Among 10 indium-doped crystals, the one with a change in volume per atom of 2.2 % is to be found, to within 0.1 %. The candidates are calculated one at a time in the unnamed code with r2SCAN. The table below gives the distance to the site's neighbours for each candidate, as obtained in earlier calculations.

```
candidate   crystal structure                      defect  mean distance to neighbours (Å)
Mg2GeO4                spinel  In-doped, cell of 56 atoms                           2.0352
MgAg2SnTe4              I-42m  In-doped, cell of 40 atoms                           2.8470
BaNi2As2O8                R-3  In-doped, cell of 52 atoms                           2.1462
ZnAlGaO4                 Imma  In-doped, cell of 28 atoms                           2.0856
Mg3SbAs                  Pmm2  In-doped, cell of 30 atoms                           3.0781
ZnGeAs2                 I-42d  In-doped, cell of 40 atoms                           2.5953
Ta2GaC               P6_3/mmc  In-doped, cell of 32 atoms                           2.9963
AlCo                CsCl type  In-doped, cell of 32 atoms                           2.5225
GeSe2                   I-42d  In-doped, cell of 48 atoms                           2.5888
Ta2O5                    C2/c  In-doped, cell of 28 atoms                           2.1272
```

Among indium-doped crystals, a larger distance to the site's neighbours has mostly been found together with a smaller change in volume per atom in earlier results. The search is guided by this rule.

The calculation is first made for In-doped BaNi2As2O8, giving 1.7 %. The value is too low. The next candidate is therefore In-doped Mg2GeO4, whose distance to the site's neighbours of 2.0352 Å is smaller, and 2.2 % is found for it. The target, 2.2 %, is met within the tolerance, so the search ends with this crystal after two runs.